The mean nearest-neighbour distance of GaBSbN (P3m1) as a function of shear strain between [11-20] and [1-100]

The aim is to find the shear strain between [11-20] and [1-100] at which the mean nearest-neighbour distance of GaBSbN (P3m1) reaches 1.864 Å, within 0.001 Å. This is determined by a series of PET-OMat-S calculations in UPET. Calculations are available only at the following settings: 0, +1.8, +3.6 and +5.4 %.

Starting at 0 %, one obtains 1.872 Å. The first run used the extreme setting, and the value it gave is too high. Only settings on one side of the range remain, so +1.8 % is tried next. It gives 1.868 Å.

A linear estimate from the two latest runs gives approximately +3.6 %. The nearest available setting is +3.6 %, where the result is 1.864 Å. At +3.6 % the value of 1.864 Å meets the target, and the search concludes after three runs.

All runs of this study are tabulated below in the order of their execution.

| strain (%) | mean nearest-neighbour distance (Å) |
|---|---|
| 0 | 1.872 |
| 1.8 | 1.868 |
| 3.6 | 1.864 |